The aim here is to find the biaxial strain in the (100) plane for which YSc2N3 (P4/mmm) has a mean nearest-neighbour distance of 2.255 Å, to within 0.002 Å. Calculations were carried out with GPAW 26.7.0 at the PBEsol level. Runs are available at -1.5, -0.75, 0, +0.75 and +1.5 % and at no other settings.

Starting at 0 %, we obtain 2.246 Å.

Given that stretching a crystal usually moves its atoms apart, and that the value found so far is too low, the search continues at +0.75 %. The result there is 2.255 Å. This lies within the tolerance, and the search ends here.